Locating the biaxial strain in the (001) plane at which Al2NiRu (P4/mmm) attains a target minimum optical phonon frequency

We determine the biaxial strain in the (001) plane at which the minimum optical phonon frequency of Al2NiRu (P4/mmm) reaches 149.7 cm⁻¹ to within 0.9 cm⁻¹, using PBEsol calculations in VASP. The search is restricted to the discrete settings 0, +1, +2 and +3 %.

The search begins at 0 %, where the value is 166.7 cm⁻¹. With the extreme setting yielding an excessive value in the first run, the remaining candidates all lie on a single side. The subsequent calculation at +1 % returns 161.3 cm⁻¹.

From a linear estimate through the last two points, the target should lie at roughly +3.1 %. At +3 %, the closest available setting, we obtain 149.1 cm⁻¹. As this matches 149.7 cm⁻¹ within the tolerance, the procedure is complete after three runs.